This record addresses the following question: at which pressure does the effective hole mass of Ba2SnO4 (I4/mmm) reach 1.56 mₑ, within 0.01 mₑ? The answer is determined by calculations with PBEsol in VASP. The search is restricted to the computed settings, namely 0, 1.5, 3 and 4.5 GPa.

A first calculation at 0 GPa gives 1.70 mₑ. A value that is too high at the outermost setting leaves only one direction open. This was the outcome of the first run, and the search continued with 3 GPa, which gave 1.56 mₑ. This value lies within the tolerance of the target, and the search stops after two runs.